The target is a volume per atom of 19.623 Å³ for Ta2Se3S (R3m), with a tolerance of 0.100 Å³. The setting varied is biaxial strain in the (0001) plane, and each point is calculated with PBE+D3(BJ) in VASP. No settings other than -3, -1.5, 0, +1.5 and +3 % can be run.

The search begins at 0 %, with a result of 20.647 Å³. The current value is too high. It is known that stretching a crystal usually gives it more volume. Accordingly, -1.5 % comes next and yields 20.140 Å³. By a linear estimate, the target lies at about -3.0 %. The next run uses -3 %, the nearest available, and gives 19.628 Å³. That matches the target of 19.623 Å³ within the tolerance, and the search stops here.